Among 15 crystals of space group R3m, we want one whose minimum direct gap is 1.74 eV, within 0.10 eV. The minimum direct gap is calculated for each candidate in turn, with r2SCAN+rVV10 in VASP. The crystal structures had been relaxed beforehand with PBEsol.

Here is the known mean atomic mass for every candidate.

| candidate | mean atomic mass (u) |
|---|---|
| HfSi2N4 | 41.53 |
| Ga3PO7 | 32.01 |
| GeSnTeSe | 99.48 |
| Ag2IBr | 105.64 |
| Y2ScGaN4 | 43.56 |
| Cd4Te3Se | 113.93 |
| BaSnPCl | 80.62 |
| Zn5Se2S3 | 58.10 |
| MgGeN2 | 31.24 |
| MgGaInO4 | 38.98 |
| MgZnO2 | 30.42 |
| Cd3HgTe4 | 131.03 |
| ScBN2 | 20.95 |
| AlBAs2 | 46.91 |
| AlIn3P4 | 61.92 |

The choice is guided by earlier results for crystals of space group R3m, where a higher mean atomic mass usually came with a smaller minimum direct gap.

We start with MgGaInO4. Its minimum direct gap is 2.80 eV.

That is too high, so we move to a crystal with a higher mean atomic mass: BaSnPCl, at 80.62 u. It gives 1.26 eV.

A straight line through the last two results puts the target at a mean atomic mass of about 67.64 u. Of the crystals left, AlIn3P4 comes nearest, at 61.92 u, and it gives 1.53 eV.

Linear estimate from the last two results: a mean atomic mass of about 47.38 u. Among the candidates left, AlBAs2 is closest (46.91 u) and gives 0.82 eV.

That went the wrong way. AlBAs2 does not follow the rule of thumb, which tells us mean atomic mass is not all that counts. On with the search. We fell short, so the next pick has a lower mean atomic mass. That is HfSi2N4, with 41.53 u, giving 2.75 eV.

Too high. Next is Y2ScGaN4, whose mean atomic mass is higher at 43.56 u, and it gives 1.77 eV.

This is the crystal we were looking for, so the search stops after six runs.